We want to find, among 12 crystals that contain tin, a crystal with an effective hole mass of 1.41 mₑ, allowing 0.05 mₑ either way. The effective hole mass is calculated one candidate after another with PBEsol in GPAW. The crystal structures used here had been relaxed beforehand with another method, r2SCAN.

We start from what earlier calculations have already established, namely the minimum direct gap of each candidate, given in the table that follows.

```
candidate	minimum direct gap (eV)
SnPbCl2F2 (P4mm)	2.96
GeSnTeSe (R3m)	0.45
SnPbBr2F2 (P4mm)	2.13
Hf2SnPb3O9 (Amm2)	2.79
ZnHgSnTe3 (Cm)	1.03
Sn3P4 (P-43m)	0.94
Mg3ZnSi2Sn2O12 (P1)	2.41
SnPbI2F2 (P4mm)	1.72
Be2GeSnAs4 (I-4)	0.94
Li2BeSnS4 (I-4)	2.50
MgCdSn2P4 (I-4)	0.81
Cd2SiSnP4 (I-4)	1.09
```

For crystals that contain tin, earlier results indicate that minimum direct gap and effective hole mass mostly rise together: those with a larger minimum direct gap tend to have a larger effective hole mass. We let this steer the search. The search opens with Cd2SiSnP4, whose effective hole mass is 0.26 mₑ. The value lies below the target, so the next candidate should have a larger minimum direct gap. We take Mg3ZnSi2Sn2O12, with 2.41 eV, and obtain 2.69 mₑ. If the last two results are joined by a straight line, the target falls at a minimum direct gap of about 1.71 eV. The remaining candidate closest to this is SnPbI2F2, with 1.72 eV, and we find 1.30 mₑ. That falls short, so we pick a candidate with a larger minimum direct gap, namely SnPbBr2F2 (2.13 eV), which yields 1.38 mₑ. The result meets the condition, so this is the crystal sought, found after four runs.